Finding the biaxial strain in the (001) plane at which AlGa5As6 (Cm) reaches a wanted volume per atom

We look for the biaxial strain in the (001) plane at which AlGa5As6 (Cm) has a volume per atom of 24.5 Å³ (to within 0.1 Å³), using PBE in GPAW 26.7.0. Runs can be performed at -1.5, -0.75, 0, +0.75 and +1.5 %, but not at any intermediate setting.

Starting at 0 %, we obtain 23.9 Å³. Because stretching a crystal usually gives it more volume, a value that is too low points toward +1.5 %. That run gives 24.5 Å³. The result falls within the tolerance, and no further runs are needed.